At what share of Ta replaced by Nb does the density of SrTaO3 (cubic perovskite) come to 6.242 g/cm³, within 0.100 g/cm³? Calculations with PBEsol in the unnamed code answer this. The available settings are limited to 0, 33.3, 66.7 and 100 %.

Starting at 100 %, the result is 5.850 g/cm³. The value from the first run, made at one end of the range of settings, is too low. The remaining candidates all lie on one side of it. Taking 33.3 % next, we get 7.345 g/cm³. Between 33.3 % and 100 % the value passes the target. Trying 66.7 %, inside that range, we get 6.595 g/cm³. The search ends without a match. The target of 6.242 g/cm³ falls between the results of the neighbouring settings 66.7 % and 100 %, yet both miss it by more than the tolerance. Of the two, 66.7 % comes closest with 6.595 g/cm³. Drawing a straight line between them puts the target at about 82 %.